Calculations with PET-OMat-S+D3(BJ) in UPET are used to determine the pressure at which the lattice parameter c of Y2Sc2AlN5 (R3m) equals 39.00 Å, within 0.05 Å. The settings at which a calculation may be performed are restricted to 0, 5, 10, 15 and 20 GPa.

First, the calculation is carried out at 0 GPa. The result is 39.31 Å.

It is known that pressure usually shortens the lattice parameters. With the current value too high, the setting is therefore moved to 5 GPa, and 38.99 Å is obtained.

This value is accepted, as it lies within the tolerance of the target.

If the results are interpolated, exactly 39.00 Å is expected at about 4.84 GPa.